Search over thickness of a film with (110) faces for a target ionisation energy in BN (zinc blende)

The task was to find the thickness of a film with (110) faces at which the ionisation energy of BN (zinc blende) reached 6.506 eV, within 0.008 eV. This was determined with RPBE calculations in VASP. The structures were not relaxed in these runs. They had been relaxed earlier with PBEsol. The available runs covered 5.1, 6.4, 7.6 and 8.9 Å, and nothing in between or beyond.

The starting point was 5.1 Å. The result was 6.344 eV. The initial setting was at one end of the range, and the result was too low. All remaining candidates lay on one side of it. The next run used 6.4 Å and gave 6.396 eV. Moving further in the same direction, a run at 8.9 Å yielded 6.508 eV. The tolerance was met, and the search ended here.